This memo describes a search among 14 crystals that contain lead for one with a band gap of 2.8 eV, within 0.1 eV. Candidates are calculated one by one with revTPSS in VASP. The geometries were taken from an earlier relaxation with r2SCAN. Known values of the mean atomic mass for the candidates are as follows.

| candidate | mean atomic mass (u) |
|---|---|
| LuPb2AsS6 (P4/mmm) | 85.7 |
| Hg2Pb3S5 (C2/m) | 118.3 |
| Ba2TiPbO6 (Pmm2) | 62.6 |
| Mg3SnPb2Se6 (C2/m) | 90.0 |
| PbF2 (Pnma) | 81.7 |
| Ba2TiPbO6 (P4/mmm) | 62.6 |
| BaScNbPbO6 (R3) | 57.8 |
| Pb3Se2S (Immm) | 135.3 |
| CaZr2PbO6 (I-42m) | 52.6 |
| GaPbBO4 (Pnma) | 50.2 |
| Cd2SnPb2Te5 (R3m) | 139.6 |
| La2Zn6SiPb3 (P-6m2) | 110.0 |
| PbSe2 (I4/mcm) | 121.7 |
| Ca3LaPb8 (P-4m2) | 159.7 |

Among crystals that contain lead, a higher mean atomic mass has in earlier results mostly gone with a smaller band gap. The choice of candidates is guided accordingly.

The initial candidate is GaPbBO4, which gives 3.3 eV. Since the result exceeds the target, the next candidate should have a higher mean atomic mass. This is Ba2TiPbO6 (Pmm2) (62.6 u), which gives 0.4 eV. From a straight line through the previous two results, the target should lie at a mean atomic mass of about 52.3 u. The nearest remaining crystal, CaZr2PbO6 at 52.6 u, gives 3.4 eV. A straight line through the last two results puts the target at a mean atomic mass of about 54.6 u. Of the remaining candidates, BaScNbPbO6 comes nearest (57.8 u), and it gives 2.9 eV. This is the crystal in question, and no further candidates are examined.